## Which of the crystals of space group P3m1 that contain sulfur has the desired effective hole mass?

Among 9 crystals of space group P3m1 that contain sulfur, the search is for a crystal with an effective hole mass of 0.91 mₑ, allowing 0.02 mₑ. Each candidate's effective hole mass is computed in turn with r2SCAN in VASP. Relaxation of the crystal structures preceded these calculations and was carried out with rev-vdW-DF2.

Earlier calculations provide the band gap of each candidate, as listed below.

```
candidate   band gap (eV)
ZrSn4Se2S8           0.86
WMoTe3S              0.30
WMoTe2SeS            0.62
ZrSO                 2.02
Sn3Se5S              0.78
TiSn4Se8S2           0.41
GeSn4Se8S2           0.32
GeBi2Sb2S7           0.68
TiSn4Se2S8           0.39
```

Previous results for crystals of space group P3m1 that contain sulfur reveal that the band gap and the effective hole mass tend to move in opposite directions, those with a larger band gap mostly having a smaller effective hole mass. This helps to narrow the search.

The first calculation, for Sn3Se5S, yields 0.66 mₑ. Too low, then. Moving to a smaller band gap leads to WMoTe3S (0.30 eV), for which the calculation returns 1.09 mₑ. The target should lie near a band gap of 0.50 eV, by a straight line through the last two results. TiSn4Se8S2 has 0.41 eV, the nearest value left. The calculation gives 0.92 mₑ. With this value close to 0.91 mₑ, the search has found its crystal after three runs.